### Finding the biaxial strain in the (010) plane that gives SrCu2N2 (P2/m) a chosen in-plane stress

Our target is an in-plane stress of -1.381 GPa for SrCu2N2 (P2/m), with a tolerance of 0.300 GPa. The setting we vary is the biaxial strain in the (010) plane, and each run uses PBEsol in the unnamed plane-wave code. The available settings are -1.5, -0.75, +0.75 and +1.5 %. Calculations at any other setting cannot be requested.

The search begins with a run at +1.5 %, which gives 2.697 GPa. The next run uses -0.75 %. It was chosen because the value so far is too high and because more stretching needs more tensile stress. The result is -1.505 GPa. The result is within the tolerance, which ends the search. Exactly -1.381 GPa would correspond to about -0.684 %, interpolated between the runs.